Task: find the biaxial strain in the (0001) plane that brings the volume per atom of MoTeS (P3m1) to 20.99 Å³. The result may deviate by 0.04 Å³. We compute with PBE+D3(BJ) in VASP. The available settings are 0, +0.8, +1.6 and +2.4 %. No others can be used.

First run: at 0 %, the value is 20.46 Å³. The value so far is too low. We know that stretching a crystal usually gives it more volume. The next setting is therefore +0.8 %. It gives 20.72 Å³. A linear estimate puts the target at about +1.63 %. The closest setting we can use is +1.6 %. This yields 20.98 Å³. That lies within the tolerance. The search took three runs.